# Share of Cl replaced by I needed to reach a target Debye temperature in KCl (rock salt)

The task is to find the share of Cl replaced by I at which KCl (rock salt) has a Debye temperature of 144 K, to within 5 K. The calculations use AM05 in SIESTA. Calculations are available only at the following settings: 0, 25, 50, 75 and 100 %.

The first run, at 50 %, gives 161 K.

Too high so far. A second point is needed to see the direction, and the run at 25 % gives 187 K.

The last two results, joined by a straight line, reach the target at about 66 %. Taking the nearest available setting, 75 %, gives 142 K.

This is close enough to 144 K to stop, after three runs in total.

Each run mentioned above appears in the table below, listed in the order of execution.

```
share replaced (%)  elastic Debye temperature (K)
50                                            161
25                                            187
75                                            142
```